# A wanted minimum direct gap sought among crystals of four elements

A minimum direct gap of 5.752 eV, to within 0.200 eV, is the aim of a search among 15 crystals of four elements. Candidates are calculated one at a time with r2SCAN+D3(BJ) in the unnamed plane-wave code. Relaxation of the structures had been carried out beforehand with PBE+D3(BJ).

For every candidate, the mean atomic mass is already available, as listed below.

```json
[
  {"candidate": "WMoSe2S2", "structure": "Cm", "mean atomic mass (u)": 83.6},
  {"candidate": "CaMg2HgO4", "structure": "R3m", "mean atomic mass (u)": 44.2},
  {"candidate": "WMoSe2S2", "structure": "Pm", "mean atomic mass (u)": 83.6},
  {"candidate": "SrHgPBr", "structure": "Pmm2", "mean atomic mass (u)": 99.8},
  {"candidate": "Ga2In2TeSe3", "structure": "R3m", "mean atomic mass (u)": 91.7},
  {"candidate": "LiH3CO3", "structure": "Pna2_1", "mean atomic mass (u)": 8.7},
  {"candidate": "In6TeSe2S3", "structure": "Cm", "mean atomic mass (u)": 89.2},
  {"candidate": "Zr2Cd2P3Cl3", "structure": "C2/m", "mean atomic mass (u)": 60.7},
  {"candidate": "Ti2Cd2P3Cl3", "structure": "C2/m", "mean atomic mass (u)": 52.0},
  {"candidate": "LiSiH3O3", "structure": "Pna2_1", "mean atomic mass (u)": 10.8},
  {"candidate": "BiSb3Te3Se3", "structure": "Pm", "mean atomic mass (u)": 119.4},
  {"candidate": "LiGeH3O3", "structure": "Pna2_1", "mean atomic mass (u)": 16.3},
  {"candidate": "ZrHfSn2S8", "structure": "Pm", "mean atomic mass (u)": 63.6},
  {"candidate": "Bi3SbTe5Se", "structure": "Cm", "mean atomic mass (u)": 146.6},
  {"candidate": "Ga3InSe2S2", "structure": "P3m1", "mean atomic mass (u)": 68.3}
]
```

Among crystals of four elements, a smaller minimum direct gap is mostly seen where the mean atomic mass is higher, according to earlier results. This guides the selection.

The first candidate is Ga3InSe2S2, for which a minimum direct gap of 1.403 eV is obtained. Too low a value is obtained, so the search moves to a lower mean atomic mass. For LiH3CO3, with 8.7 u, the result is 5.820 eV. The target is met by this crystal, so no further candidates are examined.